**Finding the biaxial strain in its plane that gives GeSnSe2S2 (single layer) the wanted band gap**

At what biaxial strain in its plane does GeSnSe2S2 (single layer) reach a band gap of 0.200 eV, within 0.010 eV? To find out, I run calculations with PBEsol in VASP 6.6.1. The setup allows runs at -1.2, 0, +1.2 and +2.4 %, with no settings in between or beyond these.

First run: at 0 %, the value is 0.223 eV.
The result lies above the target, and the direction is not yet known. A run at +2.4 % gives 0.310 eV.
The value moved away from the target, so I try −1.2 % in the opposite direction and get 0.168 eV.
Result: no suitable setting. −1.2 % and 0 % are adjacent, and the target of 0.200 eV falls between their values, though neither is within the tolerance. Of the two, 0 % is closer, giving 0.223 eV. Linear interpolation suggests the target would be met at about −0.5 %.